### Search among crystals that contain silver for a target phonon-limited resistivity at 300 K

Among 12 crystals that contain silver, a phonon-limited resistivity at 300 K of 10.54 μΩ cm (tolerance 0.30 μΩ cm) is sought. Each candidate is calculated in turn with r2SCAN using the unnamed plane-wave code.

From earlier calculations, the Drude plasma energy values are as follows.

| candidate | structure | Drude plasma energy (eV) |
|---|---|---|
| AgMo3 | Cu3Au type | 6.752 |
| MgAgSn | half-Heusler | 6.739 |
| MgScAg2 | Heusler | 5.483 |
| In4NiAg | P4/mmm | 6.967 |
| InAg2Au | P4/mmm | 8.487 |
| InAg2Au | P3m1 | 6.928 |
| AgPt3 | I4/mmm | 5.211 |
| AgPt | WC type | 7.182 |
| InAgAu2 | I-4m2 | 7.648 |
| Al3Co2Ag | P4/mmm | 4.250 |
| CuAgSn | R-3m | 6.407 |
| InAg3 | I4/mmm | 8.732 |

For crystals that contain silver, previous results link a higher Drude plasma energy to a lower phonon-limited resistivity at 300 K in most cases, which informs the next choice. First calculated: In4NiAg, at 7.66 μΩ cm. To bring the value up, CuAgSn is taken next, with a lower Drude plasma energy of 6.407 eV. It gives 10.41 μΩ cm. This is the crystal sought, and the search ends.